In this example we had 11 crystals of space group Pm that contain sulfur and wanted to find one with a minimum direct gap of 3.45 eV, within 0.10 eV. We calculated the minimum direct gap with HSE06@PBE in GPAW, one candidate at a time. All structures had been relaxed with PBEsol before we ran the calculations described here.

The table below lists the mean atomic mass of each candidate, which was already known before the search.

| candidate | mean atomic mass (u) |
|---|---|
| CdPbS2O6 | 48.0 |
| Zn4Te2SeS | 78.5 |
| Cd4Te2SeS | 102.0 |
| BaCdC2S2N2Cl2 | 43.7 |
| ZnCd3S4 | 66.4 |
| Zn3CdSO3 | 48.6 |
| Al2In2SeS3 | 57.3 |
| ZnSnS2 | 62.1 |
| Pb4Te3S | 155.5 |
| MgZn7S8 | 46.2 |
| Ga4TeSeS2 | 68.7 |

We used a trend seen in earlier results for crystals of space group Pm that contain sulfur: those with a higher mean atomic mass mostly had a smaller minimum direct gap. This guided which candidate we picked. The first candidate was Zn4Te2SeS, and its minimum direct gap came out as 1.24 eV. We were below the target. Following the rule of thumb, we tried BaCdC2S2N2Cl2, whose mean atomic mass of 43.7 u is lower. The result was 3.60 eV. The last two results defined a straight line, which met the target at a mean atomic mass of about 45.9 u. We chose MgZn7S8 (46.2 u) as the closest match and obtained 3.52 eV. Its result fell within the tolerance of the target, and we ended the search after three runs.